Calculations with PET-OMat-S in UPET are used to locate the biaxial strain in the (0001) plane at which the density of Ni3Sn2S2 (R-3m) equals 6.710 g/cm³ to within 0.010 g/cm³. Runs are available only at -0.75, 0, +0.75 and +1.5 %.

The search starts at 0 %, where the value is 6.809 g/cm³. The result so far is too high. Since stretching a crystal usually lowers its density, the next run uses +0.75 %, which gives 6.743 g/cm³.

The change was in the right direction but too small. Going further, to +1.5 %, gives 6.689 g/cm³. Neither +0.75 % nor +1.5 % gives a result within the tolerance, although the target of 6.710 g/cm³ falls between them. These are neighbouring settings, so no other choice remains. The closest result is 6.689 g/cm³, for +1.5 %, and a straight line between the two points reaches the target at about +1.21 %.

The runs described above are summarized below in chronological order.

```
strain (%),density (g/cm³)
0,6.809
0.75,6.743
1.5,6.689
```